At what strain along [11-20] under uniaxial stress does the uniaxial stress of SrMg2Bi2 (P-3m1) reach 0.643 GPa, to within 0.100 GPa? We answer this with calculations using PBEsol in GPAW. Calculations are possible at -2.4, -1.2, +1.2 and +2.4 %, but not at any setting in between.

The first calculation is made at -2.4 % and gives -1.396 GPa.
The value so far is too low. Since more stretching needs more tensile stress, the next setting should be -1.2 %, which gives -0.690 GPa.
A straight line through the last two runs reaches the target at about +1.1 %. The nearest available setting is +1.2 %, which gives 0.672 GPa.
This result is close enough to the target, so no further runs are needed.